Calculations with PBEsol in Quantum ESPRESSO are used to determine the strain along [110] under uniaxial stress at which the volume per atom of LiMgP (half-Heusler) equals 17.83 Å³, within 0.01 Å³. The settings at which a calculation may be performed are restricted to -0.5, 0, +0.5 and +1 %.

The first run, at 0 %, gives 17.72 Å³. It is known that stretching a crystal usually gives it more volume. With the current value too low, the setting is therefore moved to +0.5 %, and 17.78 Å³ is obtained. A straight line through the last two runs reaches the target at about +0.92 %. The nearest available setting is +1 %, which gives 17.83 Å³. This is within the tolerance, and the search is ended.